The aim here is a volume per atom of 27.852 Å³ for SiTe2 (CdI2 type), to within 0.020 Å³, by adjusting the strain along [1-100] under uniaxial stress. Each trial is a calculation with r2SCAN+D3(BJ) in VASP 6.6.1. The calculations can only be carried out at a fixed set of settings, namely -2.4, -1.2, 0, +1.2 and +2.4 %.

The first run, at 0 %, gives 27.757 Å³. It is known that stretching a crystal usually gives it more volume. Because the result obtained so far is too low, the next run uses +1.2 %, and it yields 27.853 Å³. This is close enough to the target of 27.852 Å³, so the search stops after two runs.